At which strain along [010] under uniaxial stress does the minimum direct gap of Al2GaSb3 (Imm2) come to 1.441 eV, within 0.008 eV? Calculations with HSE06@PBE, performed in GPAW, are used to answer this. Structural relaxation was carried out in advance with PBEsol, not with the method used for the values reported here. Calculations are available only at the following settings: 0, +0.75, +1.5 and +2.25 %.

The search begins at 0 %, which gives 1.602 eV. With the first run at the limit of the range giving too high a value, the remaining settings all lie on one side of it. Of these, +0.75 % is taken next. The result is 1.550 eV. The linear estimate based on the last two runs is approximately +2.32 %. The closest setting that can be used is +2.25 %, and it yields 1.440 eV. This satisfies the tolerance, and the search is concluded.